# Pressure as a control parameter for the mean nearest-neighbour distance of HgSn2Pb2Te5 (P4mm)

The pressure at which the mean nearest-neighbour distance of HgSn2Pb2Te5 (P4mm) reaches 3.002 Å, within 0.003 Å, was determined from PBEsol calculations performed with GPAW 26.7.0. No runs are possible at settings other than 0, 1, 2 and 4 GPa.

At 1 GPa, a value of 3.040 Å was obtained. The value obtained so far was too high. Since pressure usually brings the atoms closer together, the search moved to 2 GPa, which gave 3.025 Å. Linear estimation from the last two runs gives approximately 3.5 GPa. The calculation was therefore performed at 4 GPa, the nearest setting available, and gave 3.000 Å. With this value, the target is reproduced within the tolerance, and the search was terminated.